Calculations with VASP, using r2SCAN, are employed to determine the biaxial strain in the (001) plane at which the maximum zone-centre phonon frequency without LO shift of HfRh3 (Cu3Au type) equals 234.17 cm⁻¹ to within 1.00 cm⁻¹. Calculations are, however, available only at -3.6, -2.4, -1.2 and 0 %, so the answer must be drawn from these settings alone.

We begin at 0 %, which gives 210.15 cm⁻¹. −2.4 % is taken next, because the first run, made at the outermost setting, returned a value that was too low and so left only one direction open. The value at −2.4 % is 226.16 cm⁻¹. Taking the last two results to lie on a straight line gives an estimate of about −3.6 %, and the run is made at the nearest available setting, −3.6 %. It gives 234.50 cm⁻¹. The result lies within the tolerance, so no further runs are needed.